**Selecting among crystals that contain platinum by volume per atom**

Among 13 crystals that contain platinum, we look for one with a volume per atom of 14.48 Å³, to within 0.20 Å³. Candidates are calculated one after another with PBE in VASP 6.6.1.

The following table gives the known mean atomic mass for every candidate.

\begin{tabular}{lr}
\hline
candidate & mean atomic mass (u) \\
\hline
Cu2Pt (P-3m1) & 107 \\
Ni3Pd2PtSi3 (Pm) & 74 \\
Ni2PtIrSi4 (Pm) & 77 \\
Al4NiPt (I422) & 60 \\
PdPtGe (P-62m) & 125 \\
Zn3AlInPt3 (Amm2) & 115 \\
Zr2Pt2SiGe (R3m) & 112 \\
TiPtSi2 (P2\_1/m) & 75 \\
La2Pt2SiGe (Pmm2) & 128 \\
Ni3Pt3Si2Ge (P-6) & 99 \\
TiFe2Pt3Rh2 (Ibam) & 119 \\
CuAu2Pt3 (C2/m) & 174 \\
LuIn4Ni2Pt2 (P6\_3/mmc) & 127 \\
\hline
\end{tabular}

Guide for the search: in earlier results for crystals that contain platinum, a higher mean atomic mass mostly came with a larger volume per atom.

1. We start with Cu2Pt and obtain 13.44 Å³.
2. This is too low, so the next candidate has a higher mean atomic mass: TiFe2Pt3Rh2, at 119 u. It gives 14.43 Å³.

This is the crystal sought. It was found after two runs.